At what biaxial strain in the (111) plane does the density of La2O3 (Ia-3) come to 5.804 g/cm³, within 0.010 g/cm³? This is settled by calculations with the unnamed code using r2SCAN. It should be kept in mind that the available settings are limited to 0, +0.8, +1.6 and +2.4 %.

Starting at +0.8 %, one obtains 5.825 g/cm³. The result so far was too high, and since stretching a crystal usually lowers its density, the next run used +2.4 %, which gave 5.730 g/cm³.

Since the results at +0.8 % and +2.4 % bracket the target, +1.6 %, lying between them, is tried next and yields 5.777 g/cm³. Although the neighbouring settings +0.8 % and +1.6 % bracket the target of 5.804 g/cm³, neither result lies within the tolerance, so no setting meets the requirement. Of the two, +0.8 % comes closest with 5.825 g/cm³, and linear interpolation places the target at about +1.15 %.